# Searching films that contain silicon for a wanted work function

Among 11 films that contain silicon, we want one whose work function comes to 3.7 eV, within 0.1 eV. The calculations use PBE in CP2K, one candidate at a time. Each candidate's mean nearest-neighbour distance is known from earlier calculations, as shown in this table:

```
candidate           crystal structure                     film  mean nearest-neighbour distance (Å)
HfSi(010)                        Pnma                    5.6 Å                                 2.54
CoNiSi2(100)                     P2_1                    4.5 Å                                 2.29
Pd2SiGe(001)                     P2_1                   16.1 Å                                 2.46
NiSi2(111)                   fluorite                    6.2 Å                                 2.33
TiSi(001)                        Pnma                    4.9 Å                                 2.47
CoNi2PtSi2Ge2(001)                  –   9 Å, Pt at the surface                                 2.37
HfTiSi2(010)                        –   8 Å, Hf at the surface                                 2.63
Zr3Ta2Si10(001)                     –   9 Å, Ta at the surface                                 2.53
VSi2(0001)                     P6_422                   12.6 Å                                 2.48
ZrNiSi2(100)                   Pmn2_1                    5.8 Å                                 2.45
Ni3PdSi4(001)                       –  11 Å, Pd at the surface                                 2.30
```

For films that contain silicon, a larger mean nearest-neighbour distance mostly goes with a smaller work function, as earlier results show. That helps us decide which candidate to try. Our first candidate, CoNi2PtSi2Ge2(001), gives 4.7 eV. Too high. So we look for a larger mean nearest-neighbour distance and choose HfTiSi2(010), at 2.63 Å. Its result is 3.7 eV. So this is the crystal we were looking for, and the search stops here after two runs.